**Which of the crystals that contain gallium has the wanted mean nearest-neighbour distance**

The task is to find which of 16 crystals that contain gallium has a mean nearest-neighbour distance of 2.5813 Å, within 0.0300 Å. The mean nearest-neighbour distance is calculated for one candidate at a time, with PET-MAD-S 1.6 in UPET. Each candidate's mean atomic mass is known already. These values are listed below.

| candidate | structure | mean atomic mass (u) |
|---|---|---|
| Ga2In2Bi3P | Pmm2 | 128 |
| Ga2BiSb | R3m | 118 |
| Ga3InAs4 | I-42m | 78 |
| Ti6GaIn | P-6m2 | 59 |
| Al2GaAs2N | P3m1 | 48 |
| AlGaIn2Se4 | I-42m | 80 |
| Sc3GaN4 | R-3m | 33 |
| Ti5Ga4 | P6_3/mcm | 58 |
| Sc2AlGaN4 | P4/mmm | 30 |
| Ga4BiSb3 | P-43m | 107 |
| Ga3InAsP3 | Amm2 | 61 |
| AlGaIn2N4 | I-42m | 48 |
| Zn2Ga3InTe8 | C2 | 105 |
| GaW4Te8 | F-43m | 140 |
| GaIn5N6 | P31m | 61 |
| AlGa3B2N6 | Cm | 28 |

Earlier results for crystals that contain gallium show that those with a higher mean atomic mass mostly have a larger mean nearest-neighbour distance, and we use this to guide the choice of the next candidate. Beginning with Sc2AlGaN4, we find a mean nearest-neighbour distance of 2.1307 Å. The result is too low, so we pick AlGaIn2Se4, which has a higher mean atomic mass of 80 u. Its calculation gives 2.5901 Å. This is the crystal we were looking for, so the search ends here after two runs.